Finding the thickness of a film with (100) faces that sets the work function of Ni2SiGe (Pmn2_1)

We ask at which thickness of a film with (100) faces the work function of Ni2SiGe (Pmn2_1) reaches 4.449 eV, within 0.009 eV. PBE calculations in SIESTA answer this. The crystal structures were relaxed with PBEsol beforehand. Calculations are available only at 5, 6.7, 8.4 and 10.1 Å.

At 6.7 Å, the result is 4.414 eV. The result is too low. To find the direction, we run at 10.1 Å and obtain 4.474 eV.

The results at 6.7 Å and 10.1 Å lie on either side of the target. A run at 8.4 Å gives 4.451 eV. It matches the target of 4.449 eV within the tolerance. No further runs are needed.